**Matching a target density within a set of crystals of space group Im-3m that contain silver**

To find a crystal with a density of 6.007 g/cm³ (tolerance 0.200 g/cm³) among 11 crystals of space group Im-3m that contain silver, we calculated candidates individually with PBE in VASP.

Already known for all candidates, the mean atomic mass is shown below.

| candidate | mean atomic mass (u) |
|---|---|
| Li3MgAg4 | 59.58 |
| AgSe3 | 86.20 |
| Li3AgF4 | 25.59 |
| ScCd3Ag4 | 101.71 |
| ScZn3Ag4 | 84.07 |
| Mg3ScAg4 | 68.67 |
| AgMo7 | 97.44 |
| AgTe3 | 122.67 |
| TaAg4W3 | 145.49 |
| Lu3ScAg4 | 125.17 |
| AgS3 | 51.01 |

In earlier results for crystals of space group Im-3m that contain silver, those with a higher mean atomic mass were mostly found to have a higher density, and the candidates were selected accordingly.

1. With AgS3 as the first candidate, the density is 4.823 g/cm³.
2. The result falls short of the target. Moving to a higher mean atomic mass, we calculated Mg3ScAg4 (68.67 u) and obtained 5.949 g/cm³.

Since its value matches the target of 6.007 g/cm³ within the tolerance, this crystal is the one that was looked for.